The minimum direct gap of Al4GaIn3O12 (R3) is calculated at several values of pressure with PBEsol in VASP, until it reaches 2.675 eV to within 0.020 eV. Results can only be obtained for 0, 5, 10 and 20 GPa.

The initial calculation, at 10 GPa, returns 2.876 eV.

The result exceeds the target, and a second point is needed to see which way to go. At 0 GPa the value is 2.664 eV. As this is within the tolerance around the target, the search ends.